At which pressure does the band gap of Al2GaAs3 (Imm2) reach 1.30 eV, within 0.01 eV? We answer this with PBEsol calculations in VASP. The settings available for the runs are 0, 1.5, 3, 4.5 and 6 GPa, and no others.

Run one is at 0 GPa. It gives 1.34 eV. The value from the first run, made at the extreme setting, is too high. With only one direction left, we take 3 GPa next. The result is 1.27 eV.

A straight line through the last two runs reaches the target at about 1.7 GPa. The nearest available setting is 1.5 GPa, which gives 1.30 eV. That result is close enough to the target of 1.30 eV, and we stop after three runs.